Selecting from films that contain scandium by density of states near the Fermi level

One candidate at a time, the density of states near the Fermi level of 14 films that contain scandium is calculated with PBEsol in VASP until one lies within 0.04 states/eV per atom of 0.57 states/eV per atom. Earlier calculations give the mean nearest-neighbour distance of each candidate, as listed below.

```
candidate        crystal structure                     film  mean nearest-neighbour distance (Å)
LaSc2S3(110)                     –  11 Å, La at the surface                                 2.56
CaLa2ScCd4(110)                  –  11 Å, Sc at the surface                                 3.13
ScAgGe(10-10)                P-62m                    3.9 Å                                 2.66
ScBi(001)                rock salt                   14.9 Å                                 2.93
ScMn2Se3(001)                    –   8 Å, Mn at the surface                                 2.61
LuSc2N3(10-10)               P-3m1                    8.4 Å                                 2.08
ScBN2(001)                    C2/m                   14.6 Å                                 1.65
Mg6Sc5In9(111)                   –  13 Å, Mg at the surface                                 3.06
LuScPCl(11-20)                 R3m                    3.8 Å                                 2.52
ScCoSi(010)                   Pnma                    5.9 Å                                 2.38
ScN(001)                         –  11 Å, Sc at the surface                                 2.19
ScTaB2(100)                 Pmn2_1                    9.4 Å                                 2.07
ScAlCdAg(110)                F-43m                    4.7 Å                                 2.86
LiSc2Pt(110)               Heusler                    4.6 Å                                 2.68
```

For films that contain scandium, earlier results point to a link: a larger mean nearest-neighbour distance usually comes with a higher density of states near the Fermi level. The search uses this as a guide.

For CaLa2ScCd4(110), the first candidate, the density of states near the Fermi level comes out as 1.06 states/eV per atom. The value lies above the target, so the search turns to a smaller mean nearest-neighbour distance and takes LaSc2S3(110), at 2.56 Å. This gives 0.57 states/eV per atom. That value lies close enough to 0.57 states/eV per atom, and this crystal ends the search after two runs.